Search for the shear strain between [110] and [001] that gives BeSe (zinc blende) a target band gap

At which shear strain between [110] and [001] does the band gap of BeSe (zinc blende) come to 3.59 eV, within 0.01 eV? Calculations with r2SCANh, run in VASP 6.6.1, are used to answer this. A separate PBEsol relaxation preceded these calculations. Calculations are possible at 0, +1.5, +3 and +4.5 % and at no other setting.

The search begins at 0 %, which gives 3.63 eV.

An extreme setting was used first and produced a result above the target. Only one side of the range is left to search. +1.5 % gave 3.56 eV.

0 % and +1.5 % are neighbouring settings. The target of 3.59 eV lies between their results, but neither is within the tolerance. The closest is +1.5 %, with 3.56 eV. Linear interpolation between the two results puts the target at about +0.9 %.